This section looks for the pressure at which TiSnSeO2 (Pmm2) has a change in volume per atom of -14.906 %. A deviation of 0.500 % is allowed. The calculations use PBEsol in VASP. We were limited to runs at 5, 10, 15 and 20 GPa.

The first run, at 20 GPa, gives -20.181 %.

The first result, taken at the outermost setting, was under the target. The search can only move one way from there, so 15 GPa followed, giving -17.900 %.

A straight line through the last two runs reaches the target at about 8.4 GPa. The nearest available setting is 10 GPa. It gives -14.958 %.

This result is within the tolerance of the target. The search ends here.